Using VASP with PBE, a series of runs for AlBN2 (P3m1) was made to locate the biaxial strain in the (0001) plane that gives a minimum direct gap of 4.729 eV to within 0.010 eV. Only the settings -4.5, -3, -1.5 and 0 % were accessible in the calculations.

Starting at 0 %, the calculation yields 4.759 eV. At the outermost setting the value already exceeded the target, which leaves settings on one side only. Of these, −3 % is run next, with a result of 4.492 eV. Since the results at −3 % and 0 % bracket the target, −1.5 % is tried next. It gives 4.724 eV. This lies within the tolerance, so the search ends here. By interpolation, the setting that gives exactly 4.729 eV is close to −1.29 %.